Among 10 crystals of space group P-1, a crystal with a band gap of 1.53 eV, to within 0.10 eV, was sought. Candidates were calculated one after another with PBE+D3(BJ), using VASP.

The table below gives the known mean atomic mass of each candidate.

\begin{tabular}{lr}
\hline
candidate & mean atomic mass (u) \\
\hline
Sb4Te5Se & 120.40 \\
LiH4C3N3O4 & 10.20 \\
NaBH8O7 & 9.05 \\
AlInAg2Cl8 & 53.43 \\
LiBH8O7 & 8.11 \\
IO3 & 43.72 \\
KBH8O7 & 10.00 \\
Cs2SiTe4 & 114.90 \\
RbBH8O7 & 12.73 \\
SbI3Cl2F6 & 57.28 \\
\hline
\end{tabular}

Among crystals of space group P-1, a higher mean atomic mass had been found mostly to go with a smaller band gap in earlier results. The search made use of this trend. The first candidate was KBH8O7, whose band gap came out as 3.93 eV. Being too high, the result led to the choice of AlInAg2Cl8, a crystal with a higher mean atomic mass of 53.43 u, which yielded 1.90 eV. By a linear estimate from the two latest results, the target corresponds to a mean atomic mass of about 61.35 u. The closest remaining candidate, SbI3Cl2F6 at 57.28 u, yielded 1.55 eV. This result identified the crystal that had been sought, after three runs.